The task is to find, among 11 crystals of space group I4/mmm, one with a basal-plane phonon-limited resistivity at 300 K of 30.71 μΩ cm within 0.90 μΩ cm. Candidates are calculated one after another using PBEsol in the unnamed code. Earlier calculations have already provided the Drude plasma energy for all the candidates, which are listed here.

```
candidate  Drude plasma energy (eV)
ZrNi2Si2                      5.246
HfNi2Si2                      5.384
In                           10.564
AlCuPt2                       6.805
Al4CuW                        4.413
Al4CuMo                       4.279
NbNi2Si2                      3.619
InAu2                         8.198
Nb2Mo                         7.803
TaNi2Si2                      4.014
Au2Sn                         7.289
```

For crystals of space group I4/mmm, previous calculations suggest that as the Drude plasma energy rises, the basal-plane phonon-limited resistivity at 300 K tends to fall. We choose the next candidate on that basis.

Our first candidate, ZrNi2Si2, gives 15.49 μΩ cm. The value lies below the target, and the next choice is therefore NbNi2Si2, with a lower Drude plasma energy of 3.619 eV. Its result is 34.10 μΩ cm. From a straight line through the two most recent results, we need a Drude plasma energy of about 3.915 eV. TaNi2Si2, with 4.014 eV, is the closest of the remaining candidates and gives 30.16 μΩ cm. That is within the tolerance, so the search ends here after three runs.